Finding the pressure that gives NbBiC2 (P6_3mc) a chosen minimum direct gap

The question is which pressure brings the minimum direct gap of NbBiC2 (P6_3mc) to 0.92 eV, within 0.01 eV. Calculations with LDA in SIESTA answer it. The structures were relaxed beforehand with PBE+D3(BJ). Runs are possible only at 0, 0.5, 1 and 2 GPa.

The first run, at 0 GPa, gives 0.94 eV. The first setting lay at the edge of the range. The resulting value was too high. The search could only continue in one direction. It continued with 1 GPa. The value there is 0.85 eV. The target is bracketed by 0 GPa and 1 GPa. The setting 0.5 GPa sits between them and gives 0.89 eV. The search ends without a match. The target of 0.92 eV lies between the results for 0 GPa and 0.5 GPa. Both results fall outside the tolerance. 0 GPa comes closest, with 0.94 eV. Linear interpolation puts the target at about 0.20 GPa.